### A search of crystals of space group Cmc2_1 for a given volume per atom

Which of 12 crystals of space group Cmc2_1 has a volume per atom of 12.298 Å³, within 0.100 Å³? The volume per atom is calculated with PBE in SIESTA, one candidate at a time. The following table gives the mean atomic mass, known in advance, for all candidates:

| candidate | mean atomic mass (u) |
|---|---|
| TiTaO4 | 48.8 |
| NbAlO4 | 30.6 |
| LaSbO4 | 54.1 |
| Ge2N2O | 37.9 |
| LaAsO4 | 46.3 |
| LaTaN2F2 | 64.3 |
| Ni4Si3Ge | 49.0 |
| Pd4Si3Ge | 72.8 |
| Pt4Si3Ge | 117.2 |
| MgZn2O3 | 33.8 |
| LaTaO4 | 64.0 |
| TaBiO4 | 75.7 |

Among crystals of space group Cmc2_1, those with a higher mean atomic mass mostly have a larger volume per atom. We use this trend to choose the next candidate.

1. Pd4Si3Ge is calculated first and gives 15.614 Å³.
2. Too high. Next comes MgZn2O3, whose mean atomic mass is lower at 33.8 u. Its result is 12.334 Å³.

This crystal meets the target. No further candidates are needed.